The search covers 8 crystals that contain aluminium. The goal is a band gap within 0.02 eV of 0.35 eV, computed with PW91 in Quantum ESPRESSO 7.5 for one candidate after another. Before these calculations, the structures were relaxed with PBE.

The table lists the known mean atomic mass of every candidate.

<table>
<tr><th>candidate</th><th>structure</th><th>mean atomic mass (u)</th></tr>
<tr><td>AlGa2SbAs2</td><td>Imm2</td><td>73.01</td></tr>
<tr><td>GaAlN2</td><td>Pmn2_1</td><td>31.18</td></tr>
<tr><td>TaAl2</td><td>fluorite</td><td>78.30</td></tr>
<tr><td>Al4SbAsP2</td><td>R3m</td><td>45.82</td></tr>
<tr><td>Sc3Al2N5</td><td>R-3m</td><td>25.89</td></tr>
<tr><td>Ti8Al2C3N3</td><td>P-3m1</td><td>32.18</td></tr>
<tr><td>Al2W</td><td>antifluorite</td><td>79.27</td></tr>
<tr><td>Al3PtRh2</td><td>Cmmm</td><td>80.31</td></tr>
</table>

The choice follows a trend from earlier results for crystals that contain aluminium: where the mean atomic mass is higher, the band gap is mostly smaller.

The first candidate is Al3PtRh2, with a band gap of 0.00 eV.

The result lies below the target. A crystal with a lower mean atomic mass comes next, AlGa2SbAs2 (73.01 u), and gives 0.19 eV.

To raise the value, the next choice has a lower mean atomic mass: Ti8Al2C3N3, with 32.18 u, giving 0.00 eV.

The result for Ti8Al2C3N3 moved away from the target, against the rule of thumb, so the mean atomic mass is not all that counts. The search continues. Since the value falls short of the target, we pick Sc3Al2N5, with a lower mean atomic mass of 25.89 u. Its result is 0.36 eV.

That matches the target of 0.35 eV, and the search among the crystals stops here.